# Tuning the maximum zone-centre phonon frequency without LO shift of CoSi2 (fluorite) by strain along [111] under uniaxial stress

We run GPAW with PBE at several values of the strain along [111] under uniaxial stress until the maximum zone-centre phonon frequency without LO shift of CoSi2 (fluorite) lies within 0.30 cm⁻¹ of 331.80 cm⁻¹. The setup permits runs at -1, 0, +1 and +2 %. No intermediate or further settings enter the calculation.

Starting at 0 %, we find 332.32 cm⁻¹. The result exceeds the target. We test -1 % to learn which way the value moves and get 340.44 cm⁻¹. We turn back and try +2 % instead. The result is 330.52 cm⁻¹.

Since the results at 0 % and +2 % bracket the target, we choose +1 %, which lies in between, and obtain 331.61 cm⁻¹. This lies within the tolerance, and the search ends after four runs. We interpolate between the runs and find 331.80 cm⁻¹ at about +0.73 %.